For Mg (hcp), the aim is a density of 0.585 g/cm³, within 0.060 g/cm³. The question is what share of Mg replaced by Li gets there, and PBEsol calculations in VASP 6.6.1 answer it. Runs are possible at 0, 12.5, 62.5, 87.5 and 100 %, and at no other settings.

The first run, at 87.5 %, gives 0.756 g/cm³. This lies above the target. A second run at 100 % is needed to find the direction, and it gives 0.574 g/cm³. This lands close enough to the target of 0.585 g/cm³, and the search stops there. For exactly 0.585 g/cm³, interpolation between the runs gives a setting of about 99.2 %.